Among 12 crystals that contain gallium, one with an elastic constant C11 of 169 GPa is sought. The tolerance is 9 GPa. Candidates are calculated one after another with PBEsol in Quantum ESPRESSO.

The following table gives the mean nearest-neighbour distance of each candidate. The values come from earlier calculations.

```json
[
  {"candidate": "Ga2InCuO4", "structure": "P-6m2", "mean nearest-neighbour distance (Å)": 1.9705},
  {"candidate": "YAl2GaN4", "structure": "P-42m", "mean nearest-neighbour distance (Å)": 1.9707},
  {"candidate": "HfGaAu2", "structure": "Heusler", "mean nearest-neighbour distance (Å)": 2.8324},
  {"candidate": "YGaCu2O4", "structure": "P-3m1", "mean nearest-neighbour distance (Å)": 1.8987},
  {"candidate": "GaBPN", "structure": "P3m1", "mean nearest-neighbour distance (Å)": 1.7737},
  {"candidate": "AlGa2BN4", "structure": "P-42m", "mean nearest-neighbour distance (Å)": 1.7415},
  {"candidate": "LaGa2", "structure": "P6/mmm", "mean nearest-neighbour distance (Å)": 2.7431},
  {"candidate": "Ga2Pt", "structure": "antifluorite", "mean nearest-neighbour distance (Å)": 2.5636},
  {"candidate": "Ga2Pd", "structure": "antifluorite", "mean nearest-neighbour distance (Å)": 2.5530},
  {"candidate": "YGaN2", "structure": "R-3m", "mean nearest-neighbour distance (Å)": 2.2489},
  {"candidate": "Ga2In4As3P3", "structure": "P3m1", "mean nearest-neighbour distance (Å)": 2.4817},
  {"candidate": "GaP", "structure": "rock salt", "mean nearest-neighbour distance (Å)": 2.5424}
]
```

Among crystals that contain gallium, a larger mean nearest-neighbour distance mostly goes with a lower elastic constant C11. The search uses this to pick candidates. Candidate 1 is YAl2GaN4, with an elastic constant C11 of 214 GPa. The value is above the target. The next candidate should have a larger mean nearest-neighbour distance. YGaN2 has 2.2489 Å, and it gives 322 GPa. For YGaN2, the value went the wrong way. The mean nearest-neighbour distance alone does not decide the outcome. The search continues. Since the result is too high, the next candidate should have a larger mean nearest-neighbour distance. We take HfGaAu2 (2.8324 Å) and get 148 GPa. By a straight line through the last two points, the target lies near a mean nearest-neighbour distance of 2.7620 Å. Of the candidates left, LaGa2 is closest, with 2.7431 Å. It yields 165 GPa. The target of 169 GPa is reached within the tolerance. This crystal is the answer, found after four runs.